Which uniaxial strain along z gives GaN (wurtzite) an energy above the undeformed crystal of 7.8 meV/atom, within 0.6 meV/atom? Runs with PBE in the unnamed plane-wave code settle it. Calculations are limited to the settings -3, -2.4, -1.8, -1.2 and -0.6 %.

Starting point: -1.2 %, giving 1.9 meV/atom. The value so far is too low. Since the energy rises as the crystal is deformed further, the next setting is -2.4 %, which gives 7.7 meV/atom. The result is close enough to 7.8 meV/atom, and the search ends here.